The question was which of 11 crystals that contain cadmium had a formation energy of −1.05 eV/atom, within 0.05 eV/atom. We calculated the formation energy one candidate at a time, with PBEsol in CP2K. We started from earlier results. The table gives the mean nearest-neighbour distance for each candidate.

```
candidate         structure  mean nearest-neighbour distance (Å)
CdTe2                  Pa-3                               2.8658
Ba2CdHgS4            Pmn2_1                               2.6643
Zn2CdHgS4              P3m1                               2.3833
V2Cd2O7                C2/m                               1.8113
SrCd4Ir                Pmma                               2.7866
Cd5TeSe4               C2/m                               2.7894
CdO             zinc blende                               2.1999
Cd4SiSnO8             F-43m                               1.9591
CdGeSbN                P3m1                               2.1746
Sr3Al6InCd2Sb3         P31m                               2.8213
CdZnS2                 P3m1                               2.3838
```

For crystals that contain cadmium, earlier data linked mean nearest-neighbour distance and formation energy. A larger mean nearest-neighbour distance mostly came with a higher formation energy. That guided which candidate we tried.

The first candidate was V2Cd2O7. Its formation energy came out as −1.99 eV/atom.

The result was below the target. We chose Zn2CdHgS4, whose mean nearest-neighbour distance was larger at 2.3833 Å. It gave −0.61 eV/atom.

Fitting a straight line to the last two results gave a mean nearest-neighbour distance of about 2.2009 Å. The next run was on CdO, with 2.1999 Å. The value was −1.02 eV/atom.

That result lay within the tolerance. This was the crystal looked for, found after three runs.